Here we search for the strain along [110] under uniaxial stress that gives CdSe (zinc blende) a volume per atom of 27.26 Å³, with a tolerance of 0.01 Å³, by running LDA calculations in Quantum ESPRESSO 7.5. Runs are available at -1, -0.5, 0, +0.5 and +1 % and at no other settings.

A first calculation at 0 % yields 27.22 Å³. A value that is too low can be corrected with some basic physics: stretching a crystal usually gives it more volume. So we move to +0.5 %. This gives 27.25 Å³. We are now close enough to the target of 27.26 Å³, and the search is complete after two runs.